Progress report: searching crystals of space group R3m for a given mean nearest-neighbour distance

I have 10 crystals of space group R3m to choose from, and I want one with a mean nearest-neighbour distance of 2.5131 Å within 0.0300 Å. I compute the mean nearest-neighbour distance for one candidate at a time, with PBE+D3(BJ) in VASP 6.6.1. The candidates are listed below with their known values of mean atomic mass.

| candidate | mean atomic mass (u) |
|---|---|
| InBBiAs | 102 |
| NbW3Se4S4 | 91 |
| LiBiNF | 62 |
| BiSb3Te5S | 124 |
| RbKBr2O8 | 34 |
| ZrTiPTe2 | 85 |
| ScSb3Te5S | 108 |
| TaBiC2 | 103 |
| SbAsSe3 | 87 |
| InBi2SbSe6 | 113 |

Earlier results for crystals of space group R3m show that those with a higher mean atomic mass mostly have a larger mean nearest-neighbour distance, and I used this to guide my choice.

1. The first calculation, for BiSb3Te5S, gives 2.9862 Å.
2. Above target, so the next candidate is ZrTiPTe2, with a lower mean atomic mass of 85 u. It gives 2.6394 Å.
3. From a linear estimate over the last two runs, the mean atomic mass should be about 71 u. The closest remaining candidate is LiBiNF at 62 u, which gives 2.1487 Å.

After three runs, I have not found the crystal I was looking for. From the results so far and the rule behind the search, it should have a mean atomic mass between 62 u and 85 u, but none of the candidates I have not yet tried falls in that range. The closest result was that of ZrTiPTe2, at 2.6394 Å.